This search asks which share of Se replaced by S gives Bi2Te2Se (single layer) a lattice parameter a of 4.3528 Å, with a tolerance of 0.0020 Å. The answer comes from a series of calculations with MACE-MPA-0 in MACE. Only 0, 33.3, 66.7 and 100 % are available as settings for the runs, and any answer must be chosen from among them.

We begin with a first run at 33.3 %, which gives 4.3377 Å. The value is below the target. Since one run does not show the direction, we try 0 % next and get 4.3519 Å. That result is close enough to the target, 4.3528 Å, and the search ends after two runs.